The task was to find the strain along [111] under uniaxial stress at which the mean nearest-neighbour distance of NaF (rock salt) reached 2.286 Å, within 0.001 Å. This was determined with PET-OMAD-S+D3(BJ) calculations in UPET 0.3.1. The calculations could be set up at -1, 0, +1 and +2 % and at no other settings.

The first run, at 0 %, gave 2.289 Å. It was known that stretching a crystal usually moves its atoms apart. As the current value was too high, the search moved to -1 %, which gave 2.286 Å. The tolerance was met, and the search ended here.